### Searching crystals of two elements for a target density

Among 12 crystals of two elements, we want one whose density comes to 7.557 g/cm³, within 0.300 g/cm³. Calculations run one candidate at a time with PBE in VASP 6.6.1.

Below is the mean atomic mass for all candidates, known before the search starts.

```
candidate    structure  mean atomic mass (u)
InS             I4/mcm                    73
GaAu              Pnma                   133
Y3Al2         P4_2/mnm                    64
BaAl4           I4/mmm                    49
ZrB          rock salt                    51
YbO          rock salt                    95
TiAl4             R-3m                    31
NiCu           WC type                    61
AlCu5             P2/m                    57
RhSn         NiAs type                   111
CaS        zinc blende                    36
Nb2Mo3            C2/m                    95
```

To pick the next candidate, it helps that in earlier results for crystals of two elements, those with a higher mean atomic mass mostly had a higher density.

The first candidate is YbO, and its density comes out as 11.832 g/cm³. Being too high, this points towards a lower mean atomic mass. The candidate AlCu5, with a mean atomic mass of 57 u, gives 7.666 g/cm³. This crystal meets the requirement, which finishes the search after two runs.